### Picking a crystal from films that contain indium by its surface energy

Which of 9 films that contain indium has a surface energy of 0.680 J/m², within 0.040 J/m²? To find out, the surface energy is calculated with r2SCAN in VASP 6.6.1, one candidate at a time. The table below gathers the mean nearest-neighbour distance of each candidate, taken from earlier calculations.

```
candidate         crystal structure    film  mean nearest-neighbour distance (Å)
AlIn2SbP2(010)                 Imm2  10.7 Å                                2.524
Sc2InNi2(100)                P4/mbm   7.1 Å                                2.565
In5As4P(11-20)                  R3m   8.6 Å                                2.598
Ta4InTe4Se4(001)              F-43m  11.0 Å                                2.609
GaIn2Sb3(010)                  Imm2   6.8 Å                                2.748
AlIn2AsP2(010)                   Cm  10.3 Å                                2.431
GaInO3(11-20)                   R3c   7.9 Å                                1.940
InAgSn(11-20)                  P3m1   8.7 Å                                2.834
TaInO4(001)                    P2/c  10.3 Å                                1.942
```

Among films that contain indium, the mean nearest-neighbour distance and the surface energy tend to move in opposite directions in earlier results, so a larger mean nearest-neighbour distance points to a lower surface energy. This helps decide where to look.

First in line is GaIn2Sb3(010), with a calculated surface energy of 0.512 J/m². The result falls short, which calls for a crystal with a smaller mean nearest-neighbour distance. The choice falls on Ta4InTe4Se4(001), at 2.609 Å, and the calculation gives 0.203 J/m². Contrary to the rule of thumb, Ta4InTe4Se4(001) lands further from the target, a reminder that the mean nearest-neighbour distance does not tell the whole story. The search continues from here. Since the value is below the target, the search moves to a crystal with a smaller mean nearest-neighbour distance, namely AlIn2AsP2(010) (2.431 Å), which gives 0.739 J/m². On a linear estimate from the last two results, the target lies at a mean nearest-neighbour distance near 2.451 Å. AlIn2SbP2(010), with 2.524 Å, is the closest of the remaining crystals and gives 0.681 J/m². The result sits close enough to the target to settle the matter, and the search ends with this crystal after four runs.